Among 10 crystals of space group R-3m, I searched for one with a minimum direct gap of 1.5 eV, within 0.1 eV. The calculations used PBE in GPAW 26.7.0, one candidate per run. The crystal structures had been relaxed beforehand with LDA, a different method from the one used here.

Each candidate's mean atomic mass is already available. I list them below.

| candidate | mean atomic mass (u) |
|---|---|
| RbLaO2 | 64.1 |
| KScO2 | 29.0 |
| SnPbTe2 | 145.3 |
| RbKGe2O3 | 45.4 |
| NaLaO2 | 48.5 |
| NaScO2 | 25.0 |
| RbKPb2O3 | 83.9 |
| RbScO2 | 40.6 |
| Na2BrCl | 40.3 |
| ScTlO2 | 70.3 |

I went by a trend seen in earlier results for crystals of space group R-3m. Those with a higher mean atomic mass mostly have a smaller minimum direct gap. The search began with KScO2. That gives 4.2 eV. The value is too high. Next came RbKPb2O3, with a higher mean atomic mass of 83.9 u. That gives 1.5 eV. That matches the target of 1.5 eV. The search ends with this crystal, after two runs.